My aim in this section is to find the pressure at which ZnCd3Se4 (Pm) attains a density of 5.79 g/cm³, to within 0.03 g/cm³. The calculations were done with PBEsol, using VASP. Calculations are available only at the following settings: 0, 2, 4 and 8 GPa.

I started the search at 0 GPa, where the value comes out as 5.59 g/cm³. The value so far is too low. Since pressure raises the density, I move to 4 GPa, which gives 5.96 g/cm³. On a linear estimate from the last two runs, the target lies at about 2.2 GPa. The next run was therefore at 2 GPa, which is as close as the settings allow, and it gives 5.78 g/cm³. With this result inside the tolerance, no further runs are needed. The search took three runs.